Calculations with MACE 0.3.16, using MACE-MPA-0+D3(BJ), are performed candidate by candidate in order to find which of 12 crystals of three elements has a shear modulus of 52.03 GPa, within 4.00 GPa.

The formation energy of every candidate is already known from previous calculations. The values are as follows.

| candidate | structure | formation energy (eV/atom) |
|---|---|---|
| Bi4Se3S3 | C2/m | -0.47 |
| CdBi2O6 | Pmn2_1 | -1.02 |
| RbNaS3 | Cmc2_1 | -0.87 |
| Sb4Te3S3 | R3m | -0.25 |
| TaNbP2 | Imm2 | -1.03 |
| CaZrO3 | R-3 | -3.48 |
| Li3NO4 | Pnma | -1.36 |
| Al5GaN6 | P3m1 | -1.40 |
| Mg3CdO4 | Amm2 | -2.36 |
| ZrSnS4 | Imma | -1.05 |
| MgZnI4 | P2/m | -1.10 |
| SiBiTe3 | P-31m | -0.18 |

Among crystals of three elements, a higher formation energy has generally gone together with a lower shear modulus in earlier results. The search makes use of this.

We begin with MgZnI4, which gives 10.63 GPa. Being too low, the result points towards a lower formation energy. The choice falls on Mg3CdO4 (-2.36 eV/atom), which gives 29.13 GPa. The next candidate, CaZrO3, has a lower formation energy, namely -3.48 eV/atom, since the last result was too low. Its value is 52.95 GPa. As the value lies within the tolerance of the target, this crystal is the one sought, found after three runs.